# Ti2CN (P-3m1): setting lattice parameter a by share of Ti replaced by Hf

Search over share of Ti replaced by Hf for Ti2CN (P-3m1). Target lattice parameter a: 2.9627 Å ± 0.0030 Å. Method PET-OMAD-S, program UPET. The available settings are 0, 5.56, 12.5 and 25 %, and no others can be run.

First run at 12.5 % gives 2.9911 Å.

Too high, and the direction is not yet known. Second run at 25 %: 3.0252 Å.

Straight-line estimate: 2.1 %. Next run at 0 %, the nearest available, returns 2.9608 Å.

The target is met within tolerance after three runs. No further runs.